Searching crystals that contain palladium for a wanted elastic constant C33

Using MACE-MPA-0 in MACE 0.3.16, the elastic constant C33 was calculated for one candidate at a time, to find which of 10 crystals that contain palladium reaches 91.7 GPa, within 7.0 GPa. The formation energy of each candidate is known from earlier calculations and listed below.

```
candidate	formation energy (eV/atom)
PrPd2Sb2 (I4/mmm)	-0.797
MnPdSi (P-62m)	-0.448
Y4AlPd4Bi (P4/m)	-0.869
MnNi6Pd (P4/mmm)	-0.030
Ni2PdPt (P4mm)	-0.022
CoPdSi4 (I4_1/amd)	-0.334
PdPt5Si5Ge (Pmm2)	-0.544
MnFeNi5Pd (P4/mmm)	-0.088
CaGa2CdPd (P4/nmm)	-0.526
PdSb (NiAs type)	-0.448
```

Earlier results for crystals that contain palladium show that those with a higher formation energy mostly have a higher elastic constant C33. This guides the choice of the next candidate.

A first calculation for Ni2PdPt yields an elastic constant C33 of 261.1 GPa. That is too high, so a crystal with a lower formation energy comes next: PdPt5Si5Ge, with a formation energy of −0.544 eV/atom. It gives 388.5 GPa. With PdPt5Si5Ge the value went the wrong way, contrary to the rule of thumb. Clearly the formation energy does not decide everything, and the search goes on. Since the value is too high, the next candidate should have a lower formation energy. That is Y4AlPd4Bi, at −0.869 eV/atom, and it yields 91.7 GPa. This crystal is the one we were looking for, so the search stops here.